Using optB88-vdW in VASP, the density of states near the Fermi level is calculated for one candidate after another, in order to find which of 10 crystals that contain platinum reaches 1.100 states/eV per atom within 0.030 states/eV per atom. The values of mean nearest-neighbour distance from earlier calculations are collected in the following table.

| candidate | structure | mean nearest-neighbour distance (Å) |
|---|---|---|
| NiCu2Pt | R3m | 2.548 |
| PdPtGe2 | Pmc2_1 | 2.524 |
| PdPtSi2 | P2_1/m | 2.447 |
| VPt | Pmma | 2.681 |
| Pd5Pt3 | R-3m | 2.791 |
| FeNiPt2 | Pmmm | 2.665 |
| PtSb | NiAs type | 2.800 |
| Pt2Ge | P-62m | 2.512 |
| PtB | P6_3/mmc | 1.991 |
| NiPd2PtGe4 | Pm | 2.475 |

The choice is guided by earlier results for crystals that contain platinum: where the mean nearest-neighbour distance is larger, the density of states near the Fermi level is mostly higher as well.

The first candidate is PtB, whose density of states near the Fermi level comes out as 0.391 states/eV per atom.

Since the value is too low, a candidate with a larger mean nearest-neighbour distance is chosen, namely PdPtSi2 (2.447 Å). The calculation gives 0.256 states/eV per atom.

The result for PdPtSi2 moved away from the target, contrary to the rule of thumb. The mean nearest-neighbour distance is therefore not all that determines the result. The search continues. Since the value is too low, a candidate with a larger mean nearest-neighbour distance is chosen, namely Pd5Pt3 (2.791 Å). The calculation gives 2.104 states/eV per atom.

The last two results, joined by a straight line, point to a mean nearest-neighbour distance of about 2.604 Å. The nearest candidate left is NiCu2Pt (2.548 Å), which gives 0.896 states/eV per atom.

The value is too low. Taking FeNiPt2 next, whose mean nearest-neighbour distance is 2.665 Å and thus larger, gives 1.092 states/eV per atom.

The result matches the target of 1.100 states/eV per atom within the tolerance, so this crystal is the one looked for, found after five runs.